Selection among crystals that contain boron by formation energy

Calculations with PBEsol in VASP 6.6.1 are used to find, among 12 crystals that contain boron, one with a formation energy of −0.14 eV/atom within 0.03 eV/atom. Each calculation treats a single candidate. The following table lists the candidates together with their volume per atom, taken from earlier calculations.

| candidate | structure | volume per atom (Å³) |
|---|---|---|
| YAlB2N4 | P3m1 | 9.5 |
| LuB2C2 | P4/mbm | 9.5 |
| In4BSb2P3 | Cm | 25.0 |
| GdB6 | Pm-3m | 9.8 |
| AlGaBN3 | P3m1 | 9.3 |
| AlB4Sb4N | R3m | 16.7 |
| LuYCo6B4 | P6/mmm | 10.4 |
| Al2B3As2P3 | Imm2 | 15.6 |
| AlB2PN2 | I-4m2 | 9.3 |
| Al7BP8 | R3m | 19.4 |
| Al4BAs5 | Imm2 | 20.9 |
| LaLuB8 | Pmc2_1 | 10.3 |

For crystals that contain boron, previous calculations indicate that the formation energy is mostly higher where the volume per atom is larger. The candidates are selected on this basis.

Starting with AlB4Sb4N, one obtains 0.18 eV/atom. Since the value is too high, the search moves to a smaller volume per atom and takes LuYCo6B4 (10.4 Å³), which yields −0.58 eV/atom. A straight line through the two latest results reaches the target at a volume per atom near 14.0 Å³. With 15.6 Å³, Al2B3As2P3 is the nearest remaining candidate and gives −0.14 eV/atom. Since this crystal matches the target of −0.14 eV/atom, the search concludes with it.